This entry searches 13 crystals that contain indium for one whose effective electron mass is 0.146 mₑ to within 0.010 mₑ. Candidates are calculated one after another with r2SCAN, using VASP 6.6.1.

Earlier calculations have already provided the minimum direct gap of every candidate, summarised in the table that follows.

```
candidate          minimum direct gap (eV)
ScGa2InS6 (P-3m1)                    0.421
Lu3InO6 (Pm)                         2.589
ScIn3Bi2N6 (C2)                      0.788
NaInO2 (I-42d)                       1.923
ScInCu2O4 (P2/m)                     1.717
InSiCN (P3m1)                        1.929
Y6ScInN8 (P2/m)                      0.906
AlIn3N4 (C2/m)                       1.688
AlGa2In3N6 (Cm)                      1.075
InPO4 (Pnma)                         3.846
Y3Sc2InN6 (P2/m)                     0.978
Al3GaInP5 (R3m)                      1.743
InAlSb2 (I-42d)                      1.008
```

Earlier results for crystals that contain indium point to a tendency for the effective electron mass to be larger when the minimum direct gap is larger, and the search makes use of this.

The crystal InAlSb2 comes first, and its effective electron mass turns out to be 0.062 mₑ.

That is too low, so a crystal with a larger minimum direct gap is chosen next: ScInCu2O4, whose minimum direct gap is 1.717 eV. It gives 0.640 mₑ.

By a linear estimate from the last two results, the target corresponds to a minimum direct gap near 1.111 eV. The closest remaining candidate is AlGa2In3N6 (1.075 eV), which yields 0.128 mₑ.

The value is too low, which points to a larger minimum direct gap. The next choice, AlIn3N4 at 1.688 eV, yields 0.140 mₑ.

The calculation for AlIn3N4 gives 0.140 mₑ, close enough to 0.146 mₑ. In all, four runs were needed.